# Screening crystals of space group R3m that contain carbon for a wanted c-axis product of resistivity and mean free path

Using VASP 6.6.1 with r2SCAN, candidates among 8 crystals of space group R3m that contain carbon are calculated one by one until one has a c-axis product of resistivity and mean free path of 27.05 ×10⁻¹⁶ Ω m², within 0.70 ×10⁻¹⁶ Ω m². From previous calculations, the volume per atom of each candidate is listed below.

| candidate | volume per atom (Å³) |
|---|---|
| TiWMoC2 | 11.68 |
| WSiC2 | 11.64 |
| TaWMoC2 | 12.05 |
| VWCN | 9.81 |
| Hf2PC | 19.31 |
| Hf2CN | 15.09 |
| TiNbC | 13.68 |
| TaSiC2 | 12.28 |

Guide for the choice: in earlier results for crystals of space group R3m that contain carbon, a larger volume per atom mostly comes with a smaller c-axis product of resistivity and mean free path.

Starting with VWCN, the c-axis product of resistivity and mean free path comes out at 30.85 ×10⁻¹⁶ Ω m². To bring the value down, WSiC2 is chosen (volume per atom 11.64 Å³, larger). Result: 26.97 ×10⁻¹⁶ Ω m². It meets the target of 27.05 ×10⁻¹⁶ Ω m². This is the crystal sought.